Looking for the pressure that puts the mean nearest-neighbour distance of YNbCoAu (Amm2) at 2.607 Å to within 0.002 Å, using r2SCAN calculations in VASP 6.6.1. The available settings are limited to 0, 3, 6 and 12 GPa, and the answer must be sought among these.

The first run, at 0 GPa, gives 2.655 Å. 3 GPa is the next setting to try, since the current value is too high and pressure usually brings the atoms closer together. It comes out at 2.641 Å. Drawing a straight line through the last two points puts the target near 10.3 GPa. So next is 12 GPa: 2.607 Å. 12 GPa does it, with 2.607 Å. That is three runs in total.

Here are all the runs from above, in the order they were made:

| pressure (GPa) | mean nearest-neighbour distance (Å) |
|---|---|
| 0 | 2.655 |
| 3 | 2.641 |
| 12 | 2.607 |